At which biaxial strain in the (001) plane does the minimum direct gap of BPO4 (I-4) reach 7.780 eV, within 0.010 eV? Calculations with PBE+D3(BJ) in GPAW answer this. Runs are possible at -3, -2, -1 and 0 % and at no other setting.

The first run, at 0 %, gives 7.584 eV. Next comes -1 %, which gives 7.654 eV. It is chosen because the first run, made at the extreme setting, gave a value that was too low, so only settings on the opposite side are left to try.

A straight line through the last two runs reaches the target at about -2.8 %. The nearest available setting is -3 %, which gives 7.782 eV. That result is close enough to 7.780 eV, and the search stops after three runs.